Locating a target density for Zr (hcp) by scanning the pressure

This work finds, by LDA calculations with Quantum ESPRESSO 7.5, the pressure for which the density of Zr (hcp) equals 7.10 g/cm³ to within 0.03 g/cm³. Runs are available at 0, 2, 4 and 8 GPa and at no intermediate values.

The first run, at 0 GPa, gives 6.95 g/cm³. At this stage the result is too low. It is known that pressure raises the density. The search therefore moves to 2 GPa, which yields 7.09 g/cm³. Agreement with the target of 7.10 g/cm³ is within the tolerance, which concludes the search after two runs.